Out of 9 crystals that contain manganese, the goal is one with a density of 3.2 g/cm³, within 0.2 g/cm³. Candidates are calculated one after another with CHGNet 0.3.0 in the chgnet package.

The mean atomic mass of each candidate, known in advance, is listed here.

| candidate | structure | mean atomic mass (u) |
|---|---|---|
| Mn2CoNi | P4/mmm | 57 |
| Mn4AlGaB4 | C2/m | 36 |
| MnFePt6 | P4/mmm | 160 |
| Sr2TiMnO6 | P4/mmm | 37 |
| Li2MnF6 | P4_2/mnm | 20 |
| VMnAsP | P3m1 | 53 |
| Y2MnFeO6 | P4/mmm | 38 |
| Sr2HfMnO6 | P4/mmm | 50 |
| Li4Mn3FeAs4O16 | Pm | 29 |

For crystals that contain manganese, previous results suggest that the mean atomic mass and the density tend to rise together. So a candidate with a higher mean atomic mass is likely to have a higher density as well. The calculation for MnFePt6, the first candidate, gives 17.7 g/cm³. The result is above the target, so I moved to a crystal with a lower mean atomic mass, namely Li2MnF6 (20 u). That gives 3.1 g/cm³. So this crystal is the one, found after two runs.